## Screening of selenium-doped crystals for a target change in volume per atom

For 13 selenium-doped crystals, the change in volume per atom is computed one by one with r2SCAN using the unnamed plane-wave code, until a value of 3.6 % within 0.3 % is found. Earlier calculations have given the distance to the site's neighbours for every candidate. These values are collected below.

| candidate | crystal structure | defect | mean distance to neighbours (Å) |
|---|---|---|---|
| TaN | WC type | Se-doped, cell of 36 atoms | 2.391 |
| SrZn2Sb2 | P-3m1 | Se-doped, cell of 30 atoms | 2.766 |
| CdSnAs2 | P-4m2 | Se-doped, cell of 32 atoms | 2.745 |
| BaZn2P2 | I4/mmm | Se-doped, cell of 25 atoms | 2.650 |
| AlIn3BiAs3 | Amm2 | Se-doped, cell of 32 atoms | 2.702 |
| ZnGeO3 | R3c | Se-doped, cell of 40 atoms | 2.271 |
| Bi2TeO2 | I4/mmm | Se-doped, cell of 25 atoms | 3.712 |
| Ti6CN5 | C2/m | Se-doped, cell of 24 atoms | 2.392 |
| CuAsS | Pnma | Se-doped, cell of 24 atoms | 2.404 |
| KCl | rock salt | Se-doped, cell of 32 atoms | 3.253 |
| Cs2RbF3 | Fmmm | Se-doped, −1.2% biaxial strain in the (110) plane, cell of 30 atoms | 3.292 |
| W2MoN3 | P-6m2 | Se-doped, +2% biaxial strain in the (0001) plane, cell of 24 atoms | 2.413 |
| Sr2Hf3O8 | C2/m | Se-doped, cell of 26 atoms | 2.629 |

For selenium-doped crystals, a smaller change in volume per atom has mostly been found together with a larger distance to the site's neighbours in earlier results, and candidates are chosen on this basis.

The first crystal calculated is Se-doped Bi2TeO2, with a change in volume per atom of -1.5 %. The value falls short of the target. Next, Se-doped SrZn2Sb2 is chosen for its smaller distance to the site's neighbours (2.766 Å), and -0.6 % is obtained. Too low a value calls for a smaller distance to the site's neighbours, and Se-doped ZnGeO3, with 2.271 Å, is calculated next, yielding 5.2 %. By a straight line through the last two points, the target lies near a distance to the site's neighbours of 2.408 Å. Se-doped CuAsS, with 2.404 Å, comes closest and gives 1.3 %. A straight line through the last two results puts the target at a distance to the site's neighbours of about 2.326 Å. Of the remaining candidates, Se-doped TaN comes nearest (2.391 Å) and gives 3.5 %. This is the crystal that was sought, and the search ends after five runs.